### Determination of the pressure at which W2C (P-3m1) attains a prescribed density

The task is to find the pressure at which the density of W2C (P-3m1) reaches 16.87 g/cm³, within 0.01 g/cm³. This is answered by calculations with PBE+D3(BJ) in the unnamed code. A run may be performed at each of the settings -2, -1, 0 and 0.9 GPa, but at no other setting.

At 0 GPa, the first calculation yields 16.98 g/cm³. It is known that pressure raises the density. As the value so far is too high, the next setting lies on the side this indicates, and the run at -2 GPa gives 16.87 g/cm³. This is within the tolerance, and the search ends here.